**Biaxial strain in the (0001) plane as a control on the minimum direct gap of MoTe2 (P6_3/mmc)**

Goal: a minimum direct gap of 1.05 eV for MoTe2 (P6_3/mmc), within 0.01 eV, by choice of biaxial strain in the (0001) plane. The runs are done with LDA in FLEUR. The geometries used here come from earlier relaxations with rev-vdW-DF2. The choice of settings is limited to -1.5, -0.75, 0, +0.75 and +1.5 %.

A first run at 0 % returns 1.00 eV. Since the value is too low and the direction is unknown, we try -0.75 %. This gives 1.05 eV. The value is close enough to the target, so the search ends after two runs.